Finding a crystal with a wanted estimated Vickers hardness among crystals that contain arsenic

The task is to pick from 11 crystals that contain arsenic the one whose estimated Vickers hardness is 6.0 GPa, to within 0.1 GPa. Each candidate in turn is calculated with PET-MAD-S 1.6, using UPET.

We already know the bulk moduli from earlier calculations. They are:

```
candidate           bulk modulus (GPa)
Al3GaSbAs3 (R3m)                 61.77
Al2GaSb2As (I-4m2)               55.47
Al6Sb5As (Cm)                    53.00
AlBSbAs (Pmm2)                   76.04
In5Sb2As3 (Imm2)                 49.54
AlIn2SbAs2 (P3m1)                54.24
Al5InAs6 (Pm)                    65.44
Al5Ga2As5P2 (R3m)                70.40
Al5As4P (I-4m2)                  69.81
Al7AsP6 (R3m)                    78.04
AlB3As2P2 (R3m)                 115.92
```

For crystals that contain arsenic, earlier results show that a higher bulk modulus mostly goes with a higher estimated Vickers hardness. This guides the choice. First comes AlBSbAs, with a result of 7.4 GPa. Since the value is too high, the next candidate has a lower bulk modulus. That is Al5InAs6, with 65.44 GPa. Its result is 5.5 GPa. With a straight line through the last two results, we expect the target near a bulk modulus of 68.23 GPa. We take Al5As4P (69.81 GPa) and get 6.2 GPa. The search stopped after three runs without a match. The guiding rule and the results place the wanted bulk modulus between 65.44 GPa and 69.81 GPa. No untried crystal lies in this interval. The closest value, 6.2 GPa, belonged to Al5As4P.